## Locating the biaxial strain in the (001) plane at which Ni4SiGeO8 (F-43m) attains a target mean nearest-neighbour distance

At what biaxial strain in the (001) plane does Ni4SiGeO8 (F-43m) attain a mean nearest-neighbour distance of 1.7774 Å, to within 0.0020 Å? Calculations with rigid-ion Morse in LAMMPS are used to answer this. Within this study, a crystal can be evaluated at -4.5, -3, -1.5 and 0 % only.

A first calculation is made at −1.5 % and returns 1.7813 Å. The result up to this point is too high. Given that stretching a crystal usually moves its atoms apart, the setting −4.5 % is examined next. It gives 1.7592 Å. The results at −4.5 % and −1.5 % enclose the target. The intermediate setting −3 % is therefore tried, with the result 1.7702 Å. The settings −3 % and −1.5 % are neighbours, and the target of 1.7774 Å lies between their results, but neither result is within the tolerance. The closer of the two is −1.5 %, with 1.7813 Å. A linear interpolation between them reaches the target at about −2.0 %.